The question is which of 12 crystals that contain niobium reaches a formation energy of -2.26 eV/atom within 0.10 eV/atom. Each candidate gets its own PBEsol calculation in CP2K. Below is the volume per atom of each candidate, taken from earlier calculations.

```
candidate,structure,volume per atom (Å³)
TaNbP2,Imm2,15.6
Ta2NbAl9,Fmmm,15.8
ZrNbPb2O6,R3m,14.0
NbN,I4_1md,10.8
TaNb3P4,C2,15.6
BaNbAg2Sb4,P4mm,25.6
TiNbPb2O6,P4/mmm,12.9
Sc2TaNbO8,C222,13.0
NbAl3,I4/mmm,15.8
KBaZrNbO6,F-43m,13.9
NbBS4,I4_1/amd,17.1
LaYNb2O8,C2,12.9
```

For crystals that contain niobium, earlier results suggest that the formation energy is mostly higher when the volume per atom is larger. I pick the next candidate with this in mind.

1. Starting with NbAl3, I obtain a formation energy of -0.42 eV/atom.
2. That is too high, so I take a crystal with a smaller volume per atom: TiNbPb2O6, with 12.9 Å³. It gives -2.26 eV/atom.

That matches the target of -2.26 eV/atom, so the search ends here after two runs.